At which pressure does the minimum direct gap of Mg2ZnCdO4 (R-3m) come to 3.40 eV, within 0.02 eV? We answer this with r2SCANh calculations in VASP. The crystal structures stem from an earlier r2SCAN relaxation. Runs are available at 0, 5, 10 and 15 GPa and at no other setting.

A first calculation at 0 GPa gives 3.26 eV.

With the first run at an end setting already too low, the search continues in the one direction left open. It tries 5 GPa and obtains 3.40 eV. This is within the tolerance, so the search ends.